At which pressure does the minimum direct gap of Al2GaInSb4 (Pmm2) come to 0.754 eV, within 0.010 eV? This is answered by PBEsol calculations carried out in VASP. Runs are restricted to 0, 1, 2, 3 and 4 GPa, and no other settings can be used.

The calculation at 0 GPa yields 0.494 eV.
A result below the target was obtained at the very first setting, which lay at one end of the range. Only one direction was therefore left open, and 1 GPa was run next, giving 0.597 eV.
Not far enough yet. The next run is made further on, at 2 GPa, and gives 0.682 eV.
From a straight line through the last two results, the target is expected at about 2.8 GPa. The run at 3 GPa, the nearest possible, gives 0.747 eV.
With this, 0.754 eV is matched within the tolerance after four runs, and the search is closed.